Objective: find the biaxial strain in the (001) plane at which the in-plane stress of BaTiO3 (cubic perovskite) reaches 3.131 GPa, within 0.600 GPa. Method: PET-OMat-S calculations in UPET. The accessible settings are limited to -2, -1, +1 and +2 %.

Starting at -1 %, the calculation gives -3.187 GPa. Value so far: too low. Known behaviour: more stretching needs more tensile stress. Next setting: +2 %, result 5.438 GPa. A straight line through the last two runs reaches the target at about +1.2 %. The nearest available setting is +1 %, which gives 2.862 GPa. This is within tolerance of the target, and the search ends.